The question here is at which biaxial strain in the (001) plane the density of CrW3Mo2N6 (C2/m) reaches 12.13 g/cm³, within 0.04 g/cm³. I answered it with PBE calculations in VASP. I should say that runs are possible at -1.2, 0, +1.2 and +2.4 % and at nothing in between.

I started at 0 %, which gave 12.20 g/cm³.
The value so far is too high. Since stretching a crystal usually lowers its density, the next setting belongs on the side that corrects this, so I tried +2.4 %, which gives 11.82 g/cm³.
Since the target falls between the results at 0 % and +2.4 %, I tried +1.2 %, which lies between them. The result was 12.01 g/cm³.
So no available setting works here. The results for the neighbouring settings 0 % and +1.2 % bracket 12.13 g/cm³, but both miss the tolerance. 0 % is the closer one, giving 12.20 g/cm³. If we join the two results with a straight line, it reaches 12.13 g/cm³ at about +0.4 %.